Finding the share of Sr replaced by Ag that gives Sr (fcc) a chosen density of states near the Fermi level

We look for the share of Sr replaced by Ag at which the density of states near the Fermi level of Sr (fcc) reaches 0.290 states/eV per atom, within 0.040 states/eV per atom, using PBEsol in VASP. Runs can only be done at 25, 50, 75 and 100 %.

At 25 %, the first result is 0.987 states/eV per atom. Because the first run already sat at one end of the range and came out too high, the search can only move to one side. With 75 %, the result is 0.456 states/eV per atom. The linear estimate from the last two runs is about 91 %. At 100 %, the nearest setting available, the result is 0.272 states/eV per atom. Since this falls within the tolerance, no further run is needed.